It is to be determined at which shear strain between [110] and [001] a mean nearest-neighbour distance of 1.5112 Å ± 0.0010 Å is obtained for C (diamond). PBEsol calculations are run in Quantum ESPRESSO for this. No settings other than 0, +1.5, +3 and +4.5 % are accessible for the runs.

The first run is made at 0 %, and 1.5388 Å is obtained. Too high a value was returned by the first run, made at an extreme setting. This left settings on a single side, of which +1.5 % was taken next. It gave 1.5294 Å. About +4.4 % is obtained as a linear estimate from the last two runs. +4.5 % is the nearest setting available, and 1.5112 Å is found there. The result lies close enough to the target, and no further runs are needed. In total, three runs were made.